The aim is to find the share of Te replaced by S at which Sc4Te5Se (single layer) has a film height of 6.8 Å, within 0.1 Å. Each run is a MACE-MPA-0 calculation in MACE 0.3.16. The search is limited to the settings 0, 20, 60, 80 and 100 %, since runs are possible there and nowhere else.

The search starts at 80 %. The result is 6.5 Å. This is below the target, and one run cannot tell which way to move. A second run at 100 % gives 6.4 Å. A straight line through the last two runs reaches the target at about 20 %. The nearest available setting is 20 %, which gives 7.1 Å. A linear estimate from the last two runs points to about 54 %. The closest setting on offer is 60 %. It gives 6.8 Å. That meets the target within the tolerance, so the search finishes with four runs.